### WTe2 (single layer): adjusting biaxial strain in its plane to reach a chosen electron affinity

At which biaxial strain in its plane does WTe2 (single layer) have an electron affinity of 3.564 eV, within 0.020 eV? We answer this question with PBEsol calculations in VASP 6.6.1. Our runs are limited to the settings 0, +1, +2 and +3 %.

We begin with a run at +3 %, which gives 3.985 eV. I start at one end of the range, and the result is too high. This leaves settings on one side only. With +1 %, the value becomes 3.703 eV. A linear estimate from the last two points puts the target at about 0.0 %. The closest setting available is 0 %, and it yields 3.550 eV. The search stops here, with three runs in total, because this value matches 3.564 eV closely enough.

The following table summarises each run of this search in the order it takes place.

```
strain (%)	electron affinity (eV)
3	3.985
1	3.703
0	3.550
```